The task is to find the pressure at which the mean nearest-neighbour distance of LiZnP (half-Heusler) reaches 2.363 Å, to within 0.006 Å. Calculations with PET-MAD-S 1.6 in UPET are used to answer it. Runs are limited to 0, 3, 6, 9 and 12 GPa, and no intermediate settings are available.

The initial run was made at 0 GPa and gave 2.473 Å. The result stands too high, and pressure usually brings the atoms closer together. On that basis 6 GPa is chosen next and gives 2.409 Å.

A straight line through the last two runs reaches the target at about 10.3 GPa. The nearest available setting is 9 GPa, which gives 2.384 Å. The last two runs, joined by a straight line, point to about 11.5 GPa. The run at 12 GPa, the nearest available, gives 2.361 Å. The value falls within tolerance, which concludes the search after four runs.

The table below lists each run in turn, from first to last.

| pressure (GPa) | mean nearest-neighbour distance (Å) |
|---|---|
| 0 | 2.473 |
| 6 | 2.409 |
| 9 | 2.384 |
| 12 | 2.361 |